A search among films with (100) faces for a given ionisation energy

The goal was to identify which of 14 films with (100) faces has an ionisation energy of 4.61 eV to within 0.20 eV. For this purpose, the ionisation energy was calculated with PBE in SIESTA, one candidate after another. The crystal structures used in these calculations had been relaxed beforehand with PBEsol. Earlier calculations provide the band gap for each candidate, and these values are collected in the following table.

```
candidate        crystal structure                    film  band gap (eV)
BaHfTe3(100)                  Pnma                   4.0 Å            0.3
Sc3Al2N5(100)                 C2/m                  13.2 Å            0.9
Cd5TeSe2S2(100)              I-4m2                   4.3 Å            1.9
NbBiTe4(100)                Pmn2_1                   5.7 Å            0.4
AlIn4As3P2(100)                 C2                  14.0 Å            1.0
MgGeO3(100)                      –  11 Å, O at the surface            1.9
Sc2AlN3(100)                Cmc2_1                   5.3 Å            1.1
K2PtH4(100)                 I4/mmm                  11.3 Å            2.6
GaPO4(100)                     I-4                   4.9 Å            3.1
NaScZn4N4(100)                P2/m                  11.5 Å            1.0
MgHg4Te5(100)                I-4m2                   9.2 Å            1.1
GaIn2P3(100)                 I-4m2                   8.1 Å            1.2
HfGeO4(100)                  I-4m2                   3.8 Å            3.2
Sr2ZrTiO6(100)                I4/m                  11.2 Å            3.0
```

Among films with (100) faces, earlier results indicate that a larger band gap is mostly accompanied by a higher ionisation energy. This relation was used to select the next candidate. For the first candidate, Sc3Al2N5(100), we obtain an ionisation energy of 3.73 eV. The value falls short of the target, and we therefore selected Sc2AlN3(100), whose band gap of 1.1 eV is larger. Its calculation gives 2.47 eV. Contrary to the rule of thumb, the result for Sc2AlN3(100) moved away from the target, indicating that the band gap is not the sole factor, and the search continued with the remaining candidates. As the value lies below the target, the search continued with K2PtH4(100), which has a larger band gap of 2.6 eV and gives 4.65 eV. With agreement within the tolerance, this crystal is the one sought, found after three runs.